Question: at which pressure does the minimum direct gap of Al2GaBN4 (P-6m2) come to 2.320 eV, within 0.010 eV? I answer it with vdW-DF2 calculations in SIESTA. The geometries come from an earlier PBE+D3(BJ) relaxation. Runs are possible at 0, 1, 2, 3 and 4 GPa only.

I start at 0 GPa. It gives 2.121 eV. I started at one end of the available settings and the value was too low. Every remaining setting lies on one side. With 2 GPa the value is 2.266 eV. Drawing a straight line through the last two results, I expect the target at about 2.7 GPa. At 3 GPa, the nearest setting, the result is 2.320 eV. That is within the tolerance, so I stop here.

All runs described above are listed below in the order I made them.

```
pressure (GPa)  minimum direct gap (eV)
0                                 2.121
2                                 2.266
3                                 2.320
```